**The minimum direct gap across crystals of three elements: locating a target value**

Which of 10 crystals of three elements has a minimum direct gap of 2.215 eV (tolerance 0.040 eV)? Candidates are evaluated sequentially with HSE06 in PySCF. All structures had been relaxed with rev-vdW-DF2 prior to these calculations. The following table lists the known mean atomic mass of each candidate.

```
candidate  structure  mean atomic mass (u)
PbSnS2        Pmc2_1                 97.51
MoSeS          P-6m2                 68.99
ZnSnO2        Cmc2_1                 54.02
AgBiS2          P3m1                 95.24
GeSnS2        Cmc2_1                 63.86
In2PI          P-6m2                 96.88
Sn2AsBr       Pmn2_1                 98.06
LiGaO2          P4mm                 27.17
GeSnSe2       Pmn2_1                 87.32
Cd2PI           P3m1                 95.67
```

For crystals of three elements, a smaller minimum direct gap is mostly found together with a higher mean atomic mass, according to earlier results. Candidates are chosen accordingly.

The search starts with Sn2AsBr: 1.093 eV.

The last value lies below the target. Moving to a lower mean atomic mass, ZnSnO2 (54.02 u) is calculated, and 2.207 eV is obtained.

This crystal meets the criterion. The search ends after two runs.